The goal is a lattice parameter a of 5.738 Å for Zn2AlAgSe4 (I-42m), within 0.010 Å. We look for the share of Se replaced by S that gives it. The runs use r2SCAN in the unnamed code. There are runs at 0, 25, 50, 75 and 100 %. Those are the only settings we can use.

Start with 0 %. The value comes out at 5.812 Å. With the extreme setting yielding an excessive value in the first run, the remaining candidates all lie on a single side. The subsequent calculation at 50 % returns 5.672 Å. Use the last two points for a linear estimate. That gives about 26 %. The available setting nearest to it is 25 %, with 5.742 Å. That is close enough to the target. The search took three runs.

Below is the full list of runs. Each row is one run, in the order it was made.

```
share replaced (%)	a (Å)
0	5.812
50	5.672
25	5.742
```